# Share of Si replaced by Ge as a means of setting the Debye temperature of CoSi2 (fluorite)

At which share of Si replaced by Ge does the Debye temperature of CoSi2 (fluorite) reach 408 K, within 10 K? This was determined by PET-OMat-S calculations in UPET. Runs can be carried out at 0, 25, 50, 75 and 100 % and at no other settings.

The first run, at 25 %, gives 470 K. A second run at 50 % is needed to find the direction, since the value so far is too high. It returns 405 K. As this lies within the tolerance around the target value, 408 K, the search stops here after two runs. By interpolation between the calculated points, the value 408 K corresponds to approximately 48.8 %.